Using PBEsol in VASP, we look for the biaxial strain in the (110) plane that brings the density of Mg4VN4 (P-43m) to 3.159 g/cm³, within 0.010 g/cm³. Here the calculation accepts only a few settings, namely -2.4, -1.2, 0, +1.2 and +2.4 %.

A first calculation at +1.2 % gives 3.062 g/cm³.

The value so far is too low. Since stretching a crystal usually lowers its density, we move to -1.2 %, which gives 3.160 g/cm³. We are now within the tolerance, so no further run is needed. The search takes two runs in total.